At which biaxial strain in the (001) plane does the volume per atom of MgZn3O4 (I-42m) reach 11.90 Å³, within 0.01 Å³? Calculations with PET-OMAD-S in UPET answer this. Runs are possible at -1.5, -0.75, 0, +0.75 and +1.5 %, and not at any setting in between.

The result of the first run, at 0 %, is 11.83 Å³. Here the value is too low, and stretching a crystal usually gives it more volume. This points to +0.75 % as the next setting, which yields 11.87 Å³. A linear estimate from the last two results places the target near +1.31 %, so the next run is at +1.5 %, the closest setting. It gives 11.90 Å³. The result lies within the tolerance, and the search stops here.